### The biaxial strain in the (001) plane at which LiInO (P4/mmm) reaches a desired mean nearest-neighbour distance

To find where the mean nearest-neighbour distance of LiInO (P4/mmm) comes to 2.175 Å, within 0.001 Å, we vary the biaxial strain in the (001) plane and calculate each setting with MACE-MPA-0 in MACE. Only the settings 0, +0.5, +1 and +1.5 % are available for calculation.

A first calculation at 0 % yields 2.168 Å. The value so far is too low. Since stretching a crystal usually moves its atoms apart, the next run moves to +0.5 %, which gives 2.175 Å. That is within the tolerance, so the search stops here.